It is to be determined at which biaxial strain in the (0001) plane a density of 5.64 g/cm³ ± 0.01 g/cm³ is obtained for SrCuSb (P6_3/mmc). PET-MAD-S 1.6 calculations are run in UPET for this. Runs can be performed at the following settings only: 0, +1, +2 and +3 %.

At 0 %, a value of 5.79 g/cm³ is found in the first run.

Because stretching a crystal usually lowers its density, a value that is too high indicates on which side the next setting should lie. The setting +1 % was taken and yielded 5.72 g/cm³.

About +2.1 % is obtained as a linear estimate from the last two runs. +2 % is the nearest setting available, and 5.64 g/cm³ is found there.

Since the tolerance is satisfied, the search stops at this point, after three runs.